The density of BaSc2TiO6 (R32) as a function of the pressure

For BaSc2TiO6 (R32), we look for the pressure that brings the density to 4.75 g/cm³, allowing a tolerance of 0.02 g/cm³. Each run is a PBE calculation in Quantum ESPRESSO. Keep in mind that runs are possible at 0, 2.5, 5 and 10 GPa and at no other settings.

A first run at 0 GPa gives a value of 4.55 g/cm³.

We know that pressure raises the density. With the current value too low, this points to 5 GPa as the next setting, and the run there gives 4.76 g/cm³.

The result is within the tolerance of the target value, so no further runs are needed. In total the search took two runs.